## Dependence of the band gap of Gd2O3 (P-3m1) on biaxial strain in the (0001) plane

The biaxial strain in the (0001) plane at which the band gap of Gd2O3 (P-3m1) reaches 4.082 eV, within 0.008 eV, is determined from r2SCAN calculations performed with VASP. Calculations were restricted to -1, 0, +1 and +2 %.

The search is started at 0 %, where 4.144 eV is obtained. Being too high, this value is followed by a second run at +2 %, which is needed to determine the direction of change and gives 4.013 eV.

The target is estimated at roughly +0.9 % by a straight line through the last two points. The calculation is performed at the nearest available setting, +1 %, giving 4.080 eV. This satisfies the target of 4.082 eV: at +1 %, a value of 4.080 eV is obtained after three runs.